**Biaxial strain in the (100) plane required for a given minimum direct gap of FeSeS (Pmn2_1)**

Calculations with HSE06 in VASP 6.6.1 determine which biaxial strain in the (100) plane brings the minimum direct gap of FeSeS (Pmn2_1) to 1.973 eV, within 0.020 eV. The crystal structures were relaxed beforehand with PBEsol. The settings at which a run can be performed are -2.4, -1.2, 0, +1.2 and +2.4 %, and no intermediate values are available.

The first run, at −1.2 %, gives 2.291 eV. Since the value is too high and its dependence on the setting is not yet known, a second run is made at −2.4 %. It gives 2.408 eV. A straight line through the last two runs reaches the target at about +2.1 %. The nearest available setting is +2.4 %, which gives 1.963 eV. The value is within the tolerance. The search ends.